For Al4C3 (R-3m), which biaxial strain in the (0001) plane brings the mean nearest-neighbour distance to 1.963 Å, within 0.001 Å? We calculate it with PBE, using VASP. The settings we can actually compute are -1.6, -0.8, 0, +0.8 and +1.6 %, and no others.

At 0 % the result is 1.974 Å. The current value is too high, and stretching a crystal usually moves its atoms apart. So the next run uses -0.8 %. The result is 1.968 Å.

A linear estimate through the last two runs points to about -1.47 %. We run the nearest setting, -1.6 %, and obtain 1.963 Å. That lands within the tolerance around the target 1.963 Å, and we stop.